Calculations with PBEsol in SIESTA were run one candidate at a time to find which of 11 crystals of space group P4/nmm that contain oxygen gives a band gap of 3.26 eV within 0.10 eV. The table below records the formation energy of each candidate, as obtained in earlier calculations.

| candidate | formation energy (eV/atom) |
|---|---|
| YClO | -3.34 |
| LaCoAsO | -1.88 |
| BaSrZrHfO6 | -3.61 |
| La4BiSbO4 | -2.84 |
| LaCrAsO | -1.79 |
| TaPO5 | -2.59 |
| LaFeAsO | -1.82 |
| SrCaO2 | -3.04 |
| NbPO5 | -2.49 |
| KSrHfBiO6 | -2.37 |
| BaTiSnPbO6 | -2.42 |

For crystals of space group P4/nmm that contain oxygen, earlier results indicated that the band gap was mostly smaller where the formation energy was higher. The search made use of this.

The initial candidate, LaCoAsO, yielded a band gap of 0.00 eV. The value was below the target. La4BiSbO4 followed, with a lower formation energy of -2.84 eV/atom, and yielded 0.00 eV. Too low. The next candidate, YClO, had a lower formation energy (-3.34 eV/atom) and gave 4.92 eV. A straight line through the last two results put the target at a formation energy of about -3.17 eV/atom. Of the remaining candidates, SrCaO2 came nearest (-3.04 eV/atom) and gave 3.28 eV. The requirement was met, and no further crystals were examined.